### Finding the biaxial strain in the (0001) plane that gives KCaCO3F (P-6m2) a chosen strain normal to the plane

This section looks for the biaxial strain in the (0001) plane at which KCaCO3F (P-6m2) has a strain normal to the plane of -1.0 %. A deviation of 0.1 % is allowed. The calculations use PBE in VASP 6.6.1. The calculations can only be done at -2, -1, +1 and +2 %.

I started at +1 %. This gives -0.5 %.

So far the result is too high. Since a crystal that is stretched in a plane usually gets thinner across it, the next setting should be +2 %. The run with +2 % gives -1.0 %.

This is within the tolerance. The search is complete.